The volume per atom of MnSi (P2_13) should come to 11.76 Å³, within 0.02 Å³. The strain along [110] under uniaxial stress that achieves this is sought with PET-OMat-S in UPET 0.3.1. The available settings are 0, +1, +2 and +3 %, and nothing in between can be run.

A first calculation at 0 % returns 11.56 Å³. Because stretching a crystal usually gives it more volume, a value that is too low calls for a move toward +2 %. There the result is 11.71 Å³. Drawing a straight line through the last two results puts the target at about +2.7 %. The run at +3 %, the nearest setting, gives 11.79 Å³. No setting hits the target. +2 % and +3 % are neighbours, and 11.76 Å³ lies between their results, but neither result is within the tolerance. Closest is +3 %, with 11.79 Å³. A straight line between the two reaches 11.76 Å³ at about +2.6 %.